Among 9 crystals that contain thallium, a crystal with a maximum zone-centre phonon frequency without LO shift of 371.3 cm⁻¹ within 7.0 cm⁻¹ is sought. The maximum zone-centre phonon frequency without LO shift is obtained for one candidate after another from PBE+D3(BJ) calculations in VASP. Values of the volume per atom from earlier calculations are available for all candidates and are tabulated below.

| candidate | structure | volume per atom (Å³) |
|---|---|---|
| GaTlTeSe | R3m | 29.67 |
| LuTlPI | R3m | 29.98 |
| GaTlSe2 | P-6m2 | 27.61 |
| AlTlAsP | P3m1 | 24.85 |
| GaTlTeSe | P-6m2 | 30.32 |
| GaTlSeS | P3m1 | 26.03 |
| LiTlSO | P4/nmm | 15.83 |
| GaTlS2 | P3m1 | 24.06 |
| TlSbO2 | P4mm | 18.65 |

Among crystals that contain thallium, a larger volume per atom has in earlier results mostly gone with a lower maximum zone-centre phonon frequency without LO shift. The choice of candidates is guided accordingly.

The initial candidate is GaTlTeSe (P-6m2), which gives 274.4 cm⁻¹. With the result too low, a candidate with a smaller volume per atom is selected, namely AlTlAsP at 24.85 Å³. It yields 375.4 cm⁻¹. This crystal matches the target of 371.3 cm⁻¹ within the tolerance. The search ends after two runs.